**Setting the band gap of YAlGaN3 (Cm) by strain along [100] under uniaxial stress**

For YAlGaN3 (Cm), the strain along [100] under uniaxial stress is varied until the band gap lies within 0.005 eV of 2.400 eV. The band gap at each setting is calculated with PBEsol in GPAW. The geometries come from a prior relaxation with PBE. Runs are available only at -1.5, 0, +1.5 and +3 %.

At 0 %, the starting point, the result is 2.336 eV. The result is below the target. To learn the direction, a run at +1.5 % follows, which gives 2.370 eV.

From the last two runs, a straight line places the target at roughly +2.8 %, so the nearest available setting, +3 %, is run next and gives 2.402 eV. The search is complete after three runs, since this value is within the tolerance.